A maximum gap near the Fermi level of 1.833 eV, within 0.060 eV, is the target for a search among 16 point defects in crystals that contain sulfur. Each candidate is calculated in turn with PBEsol in GPAW 26.7.0. Values of change in volume per atom from earlier calculations are available for all candidates. They are given below.

| candidate | crystal structure | defect | change in volume (%) |
|---|---|---|---|
| Zn2SeS | P-4m2 | 25% Al, +0.5% biaxial strain in the (001) plane | 2.40 |
| Zn8SeS7 | P3m1 | 14.3% Cl | 3.85 |
| RbLiS | P4/nmm | Sb-doped, cell of 24 atoms | 5.53 |
| LuSF | R-3m | 12.5% Zr | -1.63 |
| Mn2SeS | R-3m | P-doped, cell of 28 atoms | -2.71 |
| Zn4SeS3 | Pm | 16.7% Cl | 3.57 |
| CuBS2 | I-42d | Be-doped, cell of 32 atoms | 1.63 |
| Cu2ZnSnS4 | I-4 | Cr-doped, cell of 32 atoms | -2.40 |
| Al2CS | R3m | Sb-doped, cell of 28 atoms | 3.35 |
| Cd2SeS | P-4m2 | 25% Mn | -4.13 |
| Na2Cd3S4 | P-43m | Pt-doped, cell of 36 atoms | -2.19 |
| MgZnAl4S8 | F-43m | Ni-doped, cell of 28 atoms | -1.33 |
| BaZrS3 | Pnma | 8.33% Cl | 0.11 |
| AlGa2InS6 | R3 | Zn-doped, cell of 30 atoms | 0.00 |
| GeS | Pnma | Sb-doped, cell of 32 atoms | 1.78 |
| SiS2 | P2_1/c | Bi-doped, cell of 36 atoms | 3.25 |

The choice is guided by earlier results for point defects in crystals that contain sulfur, in which a larger change in volume per atom mostly came with a larger maximum gap near the Fermi level.

1. Calculation of the first candidate, Bi-doped SiS2, yields 1.436 eV.
2. A larger change in volume per atom is sought because the last value is too low. The candidate Sb-doped RbLiS (5.53 %) is taken and gives 1.828 eV.

This is the crystal that was looked for. The search is concluded after two runs.